The volume per atom of MgSiAs2 (I-42d) depends on the pressure. Runs with PBEsol in VASP 6.6.1 are used to find where it comes to 22.82 Å³, within 0.07 Å³. Runs can only be done at 0, 0.5, 1 and 2 GPa. Nothing in between is available.

A first run at 0 GPa gives a value of 23.38 Å³. The value so far is too high. Since pressure lowers the volume per atom, the next run moves to 1 GPa, which gives 23.01 Å³. Not far enough yet, so the search moves on to 2 GPa, which gives 22.67 Å³. The search ends without a setting inside the tolerance. 22.82 Å³ falls between the results for 1 GPa and 2 GPa. Closest: 2 GPa, with 22.67 Å³. Interpolating linearly between the two gives roughly 1.56 GPa.

Below, the runs discussed above are listed in the sequence in which they were performed.

```
pressure (GPa)  volume per atom (Å³)
0                              23.38
1                              23.01
2                              22.67
```